# Finding the biaxial strain in the (001) plane that gives MgZn3O4 (Pmm2) its wanted volume per atom

At which biaxial strain in the (001) plane does the volume per atom of MgZn3O4 (Pmm2) reach 12.033 Å³, within 0.007 Å³? Calculations with MACE-MPA-0+D3(BJ) in MACE answer this. Only the settings -1.5, -0.75, 0, +0.75 and +1.5 % are available for a run, and the search stays within them.

The search begins at 0 %, which gives 12.080 Å³.

So far the value is too high. We know that stretching a crystal usually gives it more volume. This points to −0.75 % as the next setting, and it yields 12.036 Å³.

This meets the target of 12.033 Å³ within the tolerance, after two runs in total.